**Adjusting share of B replaced by Ga to reach a target lattice parameter c in Ru2B3 (P6_3/mmc)**

At which share of B replaced by Ga does the lattice parameter c of Ru2B3 (P6_3/mmc) come to 12.81 Å, to within 0.02 Å? This question is addressed through HSE06 calculations carried out in the unnamed code. It should be noted that results can be obtained only at 0, 2.38, 4.17 and 16.67 %.

The initial run was made at 2.38 % and produced 12.76 Å. The result lies below the target. Since one run alone does not indicate the direction of change, a further calculation was performed at 0 %. It gave 12.70 Å. On a straight-line estimate through the last two results, the target lies at about 4.4 %. The next run was therefore made at 4.17 %, the nearest possible setting, and gave 12.81 Å. This lies within the tolerance of the target, and the search is concluded after three runs.